This search asks which isotropic strain gives CdS (zinc blende) an energy above the undeformed crystal of 36 meV/atom, to within 2 meV/atom. Each step is an r2SCAN calculation in the unnamed plane-wave code. Each candidate setting must come from this list: +0.5, +1, +1.5, +2, +2.5 and +3 %.

The first run, at +1.5 %, gives 9 meV/atom.

The value so far is too low. Since the energy rises as the crystal is deformed further, the next run moves to +2 %, which gives 16 meV/atom.

The direction is right, the distance not yet. At +3 %, the value is 35 meV/atom.

The value falls inside the tolerance around the target, which ends the search after three runs.

Here are all the runs, in the order they were made.

```
strain (%)  energy above the undeformed crystal (meV/atom)
1.5                                                      9
2                                                       16
3                                                       35
```